**Search among crystals that contain gallium for a given band gap**

This entry records a search among 13 crystals that contain gallium for one with a band gap of 1.744 eV, to within 0.070 eV. Candidates are calculated one after another using r2SCAN in VASP 6.6.1. The mean atomic mass is already known for every candidate and is listed below.

| candidate | structure | mean atomic mass (u) |
|---|---|---|
| AlGa3PN3 | Cm | 38.64 |
| Ga2S3 | C2/m | 47.13 |
| GaTlS2 | I222 | 84.56 |
| Al4Ga2AsP5 | Cm | 39.76 |
| AlGaCu2O4 | C2/m | 35.97 |
| AlGa2As2N | Pm | 55.05 |
| Sc3Al3Ga2N8 | Cmm2 | 29.21 |
| GaIn3Sb4 | P-43m | 112.65 |
| GaIn5P6 | P3m1 | 69.14 |
| LiGa2Ag | Heusler | 63.56 |
| Ga3AsN4 | P3m1 | 42.51 |
| Ba2TaGaO6 | P4/mmm | 62.13 |
| GaCdCuO3 | P3m1 | 48.95 |

Earlier results for crystals that contain gallium show that those with a higher mean atomic mass mostly have a smaller band gap. This trend guides the choice of candidates here.

The first calculation, for GaIn3Sb4, yielded 0.000 eV. As the value is too low, the search moved to a lower mean atomic mass, choosing LiGa2Ag (63.56 u). The calculation gave 0.000 eV. The value lies below the target. The next calculation was for Sc3Al3Ga2N8, which has a lower mean atomic mass (29.21 u), and the result was 3.085 eV. Drawing a straight line through the previous two results pointed to a mean atomic mass of about 44.14 u. Among those left, Ga3AsN4 (42.51 u) was closest. Its result was 0.148 eV. A linear estimate from the last two results placed the target at a mean atomic mass of about 35.28 u. The nearest candidate left was AlGaCu2O4 (35.97 u), which gave 1.765 eV. This identifies the crystal in question, and no further candidates were examined.